## Finding the pressure that gives a target mean nearest-neighbour distance for Na3Y3Se5S (Cm)

Question: at what pressure does the mean nearest-neighbour distance of Na3Y3Se5S (Cm) reach 2.863 Å, within 0.003 Å? I answered this with r2SCAN calculations in the unnamed code. The setting can only take the values 0, 1, 2 and 4 GPa.

I began at 4 GPa and got 2.804 Å. Current result: too low. Pressure usually brings the atoms closer together, so the correction points one way, and 1 GPa is the next run. It gives 2.846 Å. A straight line through the last two runs hits the target at about -0.2 GPa. The nearest available setting is 0 GPa, which gives 2.862 Å. That is close enough to 2.863 Å to be within the tolerance, so no further runs are needed.

Below is the complete record of runs, in chronological order.

```
pressure (GPa)  mean nearest-neighbour distance (Å)
4                                             2.804
1                                             2.846
0                                             2.862
```